Calculations with SCAN in VASP are used to find which of 10 films with (11-20) faces that contain tellurium has an ionisation energy of 5.57 eV to within 0.04 eV, treating one candidate at a time. Structural relaxation had been performed separately, with PBEsol, before the values reported here were computed.

The following table gives, for each candidate, the band gap taken from earlier calculations.

| candidate | crystal structure | film | band gap (eV) |
|---|---|---|---|
| MgZn2Te3(11-20) | P3m1 | 8.7 Å | 2.4 |
| SnPbTeSe(11-20) | R3m | 6.6 Å | 0.4 |
| NaSbTeSe(11-20) | R3m | 10.6 Å | 1.0 |
| GeTe(11-20) | R3m | 8.3 Å | 0.6 |
| CdTe(11-20) | wurtzite | 11.5 Å | 1.8 |
| Sn2TeS(11-20) | R-3m | 8.5 Å | 0.8 |
| GeSn2Te2Se(11-20) | P3m1 | 8.5 Å | 0.6 |
| Zn2Cd2TeS3(11-20) | – | 8 Å, Te at the surface | 2.6 |
| Zn2TeSe(11-20) | P3m1 | 10.3 Å | 2.1 |
| SnPbTeS(11-20) | R3m | 8.6 Å | 1.0 |

Among films with (11-20) faces that contain tellurium, earlier results indicate that a larger band gap mostly goes with a higher ionisation energy. The search uses this as a guide. The search starts with NaSbTeSe(11-20), for which the calculation gives 4.72 eV. As the value is too low, a candidate with a larger band gap is selected, namely Zn2TeSe(11-20), with 2.1 eV. Its result is 5.56 eV. With this result inside the tolerance, the search identifies this crystal as the one sought.